The target is a Fermi velocity of 1.54 ×10⁵ m/s for Ni3Ge (Cu3Au type), within 0.01 ×10⁵ m/s. To find the biaxial strain in the (111) plane that gives it, runs with PBEsol in VASP 6.6.1 were made. At present, runs can be set up at -4.5, -3, -1.5 and 0 % only.

The search begins at -4.5 %, which gives 1.66 ×10⁵ m/s.

Because the opening run already used the outermost setting and came out too high, the search could move in one direction only. The next run used -3 %, with the result 1.54 ×10⁵ m/s.

The target of 1.54 ×10⁵ m/s is met within the tolerance, and no further runs are needed.